We ask at which pressure the lattice parameter a of ScAl2Ga3N6 (P3m1) reaches 3.206 Å, within 0.002 Å. PBE calculations in VASP answer this. Calculations are available only at 0, 2, 4 and 8 GPa.

The search begins at 0 GPa, with a result of 3.230 Å. The value so far is too high. Since pressure usually shortens the lattice parameters, the next run uses 2 GPa. It gives 3.218 Å. A straight line through the last two points meets the target near 4.0 GPa. We take 4 GPa, the nearest setting, which gives 3.206 Å. It matches the target of 3.206 Å within the tolerance. No further runs are needed.